Our question: at what strain along [11-20] under uniaxial stress does the density of SiGe9 (R3m) reach 5.199 g/cm³, within 0.006 g/cm³? We answer it with LDA calculations in CP2K. Our choice is limited to -2, -1, 0, +1 and +2 %. Any other setting is outside what we can compute.

Our starting point is 0 %. There the value is 5.246 g/cm³.

We are too high at the moment. Recall that stretching a crystal usually lowers its density. This points us to +1 %, which gives 5.213 g/cm³.

The last step went the right way, but not far enough. So we go further, to +2 %. It gives 5.182 g/cm³.

The search ends without a match. Settings +1 % and +2 % are neighbours, and the target of 5.199 g/cm³ falls between their results. Neither result is close enough. The nearer one is +1 %, at 5.213 g/cm³. Drawing a straight line between them, we would expect the target at about +1.5 %.